Setting the minimum direct gap of InSe (single layer) through the biaxial strain in its plane

This section determines, by calculation with LDA in VASP, the biaxial strain in its plane that gives InSe (single layer) a minimum direct gap of 1.883 eV to within 0.010 eV. At settings other than 0, +1, +2 and +3 %, no runs could be done.

The first run, at 0 %, gives 2.044 eV.

The value from the first run is too high, and that run used the extreme setting. Accordingly, the search continues on the one remaining side with +2 %, which gives 1.885 eV.

Since this value satisfies the tolerance, the search terminates after two runs.